At which biaxial strain in the (0001) plane does La (hcp) have a volume per atom of 35.638 Å³? We accept a deviation of 0.080 Å³. The calculations use revPBE+D3(BJ) in CP2K. The available settings are -1.6, -0.8, 0, +0.8 and +1.6 %. No other values can be used.

First we calculate at 0 %. This gives 36.541 Å³. The value so far is too high. Since stretching a crystal usually gives it more volume, we move to -1.6 %. It gives 35.691 Å³. This is close enough to 35.638 Å³. We stop after two runs.